# Finding the biaxial strain in the (0001) plane at which GaIn3Se3S (P3m1) attains a chosen mean nearest-neighbour distance

At what biaxial strain in the (0001) plane does GaIn3Se3S (P3m1) reach a mean nearest-neighbour distance of 2.5816 Å, within 0.0010 Å? I addressed this with a series of PBE+D3(BJ) calculations in VASP. Calculations can be carried out only at the following settings: -1, -0.5, 0, +0.5 and +1 %.

The first run, at 0 %, gave 2.5862 Å. Given that stretching a crystal usually moves its atoms apart, and that the value so far was too high, the appropriate next setting was −1 %. At this setting I found 2.5769 Å. A straight line through the last two runs reaches the target at about −0.49 %. The nearest available setting is −0.5 %, which gave 2.5817 Å. The result agrees with the target within the tolerance, and the search was complete after three runs.